Calculations with PBE in Quantum ESPRESSO 7.5, performed for one candidate at a time, were used to find which of 15 films with (11-20) faces that contain oxygen has an ionisation energy of 2.2 eV, within 0.2 eV. The mean nearest-neighbour distance of each candidate, known from earlier calculations, is listed in the following table.

| candidate | crystal structure | film | mean nearest-neighbour distance (Å) |
|---|---|---|---|
| SrHfCO(11-20) | R3m | 3.4 Å | 2.16 |
| PbSb2O6(11-20) | P-31m | 8.1 Å | 2.02 |
| Cs2O(11-20) | R-3m | 4.3 Å | 2.66 |
| LaGaO3(11-20) | R-3c | 5.6 Å | 2.02 |
| LaCuSO(11-20) | P-6m2 | 6.0 Å | 2.17 |
| LiTaO3(11-20) | R-3 | 5.3 Å | 1.91 |
| Mg2ZnCdO4(11-20) | P3m1 | 5.0 Å | 1.96 |
| ZnCdO2(11-20) | R3m | 5.1 Å | 1.97 |
| ScInO3(11-20) | R3c | 10.9 Å | 2.06 |
| Mg3ZnO4(11-20) | R-3m | 6.0 Å | 2.01 |
| ZnSnO3(11-20) | R3c | 10.7 Å | 2.00 |
| BaZrO2(11-20) | R3m | 5.6 Å | 2.09 |
| LiBiO3(11-20) | R-3c | 8.2 Å | 1.97 |
| KBiO3(11-20) | R-3c | 6.0 Å | 2.19 |
| ZnBeO2(11-20) | P3m1 | 5.9 Å | 1.65 |

For films with (11-20) faces that contain oxygen, earlier results indicate that the ionisation energy is mostly lower where the mean nearest-neighbour distance is larger. This served as a guide in the search.

With ZnSnO3(11-20) as the first candidate, the ionisation energy is 7.0 eV. With the value above the target, we turned to Cs2O(11-20), whose mean nearest-neighbour distance is larger at 2.66 Å, giving 2.1 eV. No other candidates were needed, because this crystal meets the target of 2.2 eV within the tolerance.